**A search through crystals that contain lithium for a specific formation energy**

The question is which of 14 crystals that contain lithium has a formation energy of -2.265 eV/atom, within 0.100 eV/atom. The formation energy is calculated with MACE-MPA-0 in MACE, one candidate at a time. Here are the volumes per atom of the candidates, taken from calculations done before:

```
candidate	volume per atom (Å³)
LiAgIr2O6 (R3)	10.972
LiAg2Sn (Heusler)	18.388
Li4TaNb3O12 (R3)	11.066
BaSrLi8B4O12 (Cmmm)	11.537
KLiTa2O6 (R3)	12.853
Na3Li2Ag3Se4 (Cm)	24.157
LiHf2BiO6 (R3)	13.414
LiMg7 (P-6m2)	22.436
LiAlO2 (P3m1)	10.337
Li12I2BrCl9 (C2/m)	19.265
LiLaSn2O6 (I-42m)	13.044
LiPtRhBi (F-43m)	16.976
Li2CO3 (P6_3/mcm)	8.481
LiLaZrTiO6 (P2/m)	12.685
```

A rule of thumb from earlier work on crystals that contain lithium: where the volume per atom is larger, the formation energy is mostly higher. This guides the choice here.

1. I started with Li4TaNb3O12, which gives -2.704 eV/atom.
2. To bring the value up, the next candidate needs a larger volume per atom. That is LiLaSn2O6, with 13.044 Å³, which gives -2.226 eV/atom.

So this crystal is the one, found after two runs.